Target: density equal to 8.22 g/cm³ within 0.10 g/cm³, among 11 crystals of space group C2/m. Method r2SCAN, code VASP, one candidate per run.

Known beforehand for each candidate is its mean atomic mass:

```json
[
  {"candidate": "Ti4NbN5", "mean atomic mass (u)": 35.4},
  {"candidate": "Au2As2P", "mean atomic mass (u)": 115.0},
  {"candidate": "Sc3Ga2InN6", "mean atomic mass (u)": 39.4},
  {"candidate": "Zr2Hf5N7", "mean atomic mass (u)": 83.8},
  {"candidate": "Nb8CN7", "mean atomic mass (u)": 53.3},
  {"candidate": "WMo3Si8", "mean atomic mass (u)": 58.0},
  {"candidate": "HfCoNiSi2", "mean atomic mass (u)": 70.5},
  {"candidate": "Bi4PIO4", "mean atomic mass (u)": 105.8},
  {"candidate": "CaTiPd4P4", "mean atomic mass (u)": 63.8},
  {"candidate": "HfNb4N5", "mean atomic mass (u)": 62.0},
  {"candidate": "Mg4Ni3", "mean atomic mass (u)": 39.0}
]
```

For crystals of space group C2/m, previous results show a trend: higher mean atomic mass, mostly higher density. The choice of candidates follows it.

I started with Mg4Ni3. Result: 4.09 g/cm³. Since the value is too low, a higher mean atomic mass is needed. Zr2Hf5N7, with 83.8 u, gives 11.93 g/cm³. Fitting a line through the last two results gives a mean atomic mass of roughly 62.6 u. Of the remaining crystals, HfNb4N5 comes closest with 62.0 u, and gives 9.39 g/cm³. From a straight-line estimate the target should lie at a mean atomic mass of about 52.0 u. Next is Nb8CN7 (53.3 u), giving 8.27 g/cm³. This crystal meets the target within the tolerance. Total: four runs.